Question: which of 15 point defects in crystals that contain aluminium has a substitution energy of 1.11 eV, within 0.20 eV? We calculate the substitution energy with PBEsol in the unnamed plane-wave code, one candidate at a time.

From earlier calculations, the distance to the site's neighbours of each candidate is already known:

| candidate | crystal structure | defect | mean distance to neighbours (Å) |
|---|---|---|---|
| ThAl8Pd4 | I4/mmm | Fe-doped, cell of 26 atoms | 2.5959 |
| Al3InO6 | R3 | Ge-doped, cell of 40 atoms | 1.9295 |
| AlAgO2 | P6_3/mmc | Co-doped, cell of 32 atoms | 1.9181 |
| AlGa2In2As5 | R3m | Hg-doped, cell of 30 atoms | 2.5818 |
| Nb4Al3 | P6/mmm | Zn-doped, cell of 28 atoms | 2.7880 |
| Sc2Al2InN5 | R3m | Pb-doped, cell of 40 atoms | 2.3155 |
| Cs2AlAgCl6 | Fm-3m | Ge-doped, cell of 40 atoms | 2.5042 |
| Al4CuW | Cmme | Li-doped, cell of 36 atoms | 2.5982 |
| La2Al3In | Pmm2 | Hg-doped, cell of 24 atoms | 2.7086 |
| Al2Ni3 | P4/mmm | Cu-doped, cell of 40 atoms | 2.6083 |
| TaAlCo2 | Heusler | Ni-doped, cell of 32 atoms | 2.5457 |
| Al3Pt2 | P-3m1 | Ga-doped, −0.8% biaxial strain in the (0001) plane, cell of 45 atoms | 2.7992 |
| TaNbAl2N4O2 | P1 | C-doped, cell of 30 atoms | 2.0223 |
| Al5FeCu4 | P4/mmm | Co-doped, cell of 40 atoms | 2.4484 |
| BaAl2Se2S2 | Cccm | P-doped, cell of 28 atoms | 2.3520 |

Earlier results on point defects in crystals that contain aluminium link the two properties. Where the distance to the site's neighbours is larger, the substitution energy is mostly lower, and this guides which candidate to try. The first run, for Zn-doped Nb4Al3, gives 0.15 eV. Below target. Next is Cu-doped Al2Ni3, with a smaller distance to the site's neighbours of 2.6083 Å. Result: 0.33 eV. The value falls short. A smaller distance to the site's neighbours should help, so Ge-doped Cs2AlAgCl6, at 2.5042 Å. It gives 2.85 eV. Linear estimate from the last two results: a distance to the site's neighbours of about 2.5761 Å. The closest remaining candidate is Hg-doped AlGa2In2As5 (2.5818 Å). Result: 1.02 eV. This crystal meets the condition, and the search ends here.